Using PET-OMAD-S in UPET, we determine at which share of Te replaced by Se the lattice parameter c of Pb2TeS (R-3m) comes to 7.45 Å, within 0.01 Å. For this question, results exist at 0, 33.3, 66.7 and 100 % only.

Run one is made at 0 %. It gives 7.61 Å. The search began at one boundary of the settings, where the value proved too high. Moving to the only side left, it tries 33.3 % and finds 7.52 Å. Drawing a straight line through the last two points gives about 59 % for the target. The nearest setting we can use is 66.7 %. It gives 7.45 Å. Since this lies within the tolerance, the search is finished.